Screening crystals that contain titanium by volume per atom

Among 10 crystals that contain titanium, we look for a volume per atom of 27.2 Å³, with a tolerance of 0.2 Å³. The volume per atom is calculated with r2SCAN in ABINIT, one crystal after another.

The mean atomic mass is already known for every candidate and is listed below.

| candidate | structure | mean atomic mass (u) |
|---|---|---|
| TiTe2 | CdI2 type | 101.02 |
| TiSi | Amm2 | 37.98 |
| TiNb | Cmmm | 70.39 |
| TiSi | Cmmm | 37.98 |
| TiMo | Cmmm | 71.91 |
| BaTiO3 | R3m | 46.64 |
| TiAl3 | Pmm2 | 32.20 |
| TiSi2 | Immm | 34.68 |
| TiO2 | P4_2/mnm | 26.62 |
| Ti2O | CdI2 type | 37.24 |

Earlier results for crystals that contain titanium show that those with a higher mean atomic mass mostly have a larger volume per atom. This guides the choice of candidates.

1. For TiMo, the first candidate, the volume per atom is 15.8 Å³.
2. This is too low, so we go to a crystal with a higher mean atomic mass: TiTe2, whose mean atomic mass is 101.02 u. It gives 27.3 Å³.

This crystal is the one we were looking for.